We now ask at which strain along [010] under uniaxial stress the band gap of ZnCdSeS (Pmm2) reaches 0.819 eV, to within 0.004 eV, and we answer this with calculations using PBEsol in VASP. The only settings at which we can run the calculation are 0, +1.2, +2.4 and +3.6 %.

The first run, at 0 %, gives 0.899 eV.

The first run was made at one end of the range of settings, and its value came out too high. Only settings on one side of it are left to try, so we turn next to +1.2 %, which gives 0.873 eV.

The straight line through the two most recent runs crosses the target at about +3.7 %. Taking the closest available setting, +3.6 %, we find 0.818 eV.

Since this is within the tolerance of the target, the search ends at this point.